Finding the pressure that gives ZrGeO4 (I4_1/a) a chosen Grüneisen parameter

For ZrGeO4 (I4_1/a), the question is at which pressure the Grüneisen parameter reaches 0.80, within 0.01. Calculations with PBEsol in VASP answer it one run at a time. It helps to keep in mind that the calculations cover just 0, 5, 10 and 15 GPa, and nothing beyond these settings.

The search opens at 0 GPa, with a result of 1.02. The first run already used a setting at one end of the available range, and its result came out too high. That leaves only settings on one side to try, so the next run uses 5 GPa. It gives 0.94. If the result changed in a straight line, the target would lie at about 13.7 GPa. The run at 15 GPa, the nearest available setting, gives 0.80. With 0.80 at 15 GPa, the 0.80 target is met after three runs.

A summary of all these runs, in the order in which they were made, is given in the table.

| pressure (GPa) | Grüneisen parameter at 300 K |
|---|---|
| 0 | 1.02 |
| 5 | 0.94 |
| 15 | 0.80 |